## Setting the density of AlGa2N3 (Cmc2_1) by biaxial strain in the (001) plane

The aim is to find the biaxial strain in the (001) plane at which AlGa2N3 (Cmc2_1) has a density of 5.15 g/cm³ to within 0.01 g/cm³, using MACE-MPA-0 in MACE. Only -2.4, -1.6, -0.8 and 0 % can be used as settings for the runs.

The first run, at 0 %, gives 5.08 g/cm³.

The value so far is too low. Since stretching a crystal usually lowers its density, the next run uses −1.6 %, which gives 5.21 g/cm³.

From the last two runs, a linear estimate gives roughly −0.86 %. The run at −0.8 %, the closest available, yields 5.15 g/cm³.

This is close enough to 5.15 g/cm³, and the search ends after three runs.

The full sequence of runs is set out below in the order in which they were made.

```
strain (%)  density (g/cm³)
0                      5.08
−1.6                   5.21
−0.8                   5.15
```